Target: a band gap of 4.658 eV for Sr2ZrTiO6 (P4/mmm), within 0.020 eV, to be reached by adjusting the pressure. Runs use PBE0 in VASP. Before these runs, all structures were relaxed using PBE. Calculations are available at 0, 5, 10 and 15 GPa and at no other settings.

Starting at 0 GPa: 4.519 eV.

The first run used an extreme setting and gave a value that is too low, so only settings on one side remain. Next is 10 GPa, which gives 4.687 eV.

Target bracketed by 0 GPa and 10 GPa. Next run at 5 GPa, between them: 4.609 eV.

No available setting gives 4.658 eV within the tolerance. Between the neighbours 5 GPa and 10 GPa it would be reached at about 8.1 GPa, judging by a straight line through their results. Closest run: 10 GPa, 4.687 eV.